The band gap of Al3InP4 (Amm2) as a function of strain along [100] under uniaxial stress, and where it meets the target

At what strain along [100] under uniaxial stress does the band gap of Al3InP4 (Amm2) come to 1.563 eV, within 0.003 eV? Calculations with PBE in VASP will settle this. We should keep in mind that runs can only be made at the following settings: 0, +0.75, +1.5 and +2.25 %.

The first calculation is done at +1.5 %. It gives 1.556 eV. That is too low, and from one run we cannot tell which way to go. So we try +2.25 % as well, which gives 1.564 eV. That meets the tolerance, and we can stop after two runs.